At which pressure does the density of CuAgO4 (Amm2) come to 6.306 g/cm³, within 0.020 g/cm³? Calculations with PBE in SIESTA 5.4.2 are used to answer this. Results can be obtained for 0, 2.5, 5 and 7.5 GPa, and for no setting in between or beyond.

A first run at 0 GPa yields 5.964 g/cm³. The next run uses 2.5 GPa and gives 6.156 g/cm³. It was chosen because the value so far is too low and pressure raises the density. A linear estimate based on the last two runs gives roughly 4.5 GPa. The next run uses 5 GPa, nearest to that, and yields 6.305 g/cm³. With this result the target of 6.306 g/cm³ is met within the tolerance, after three runs in total.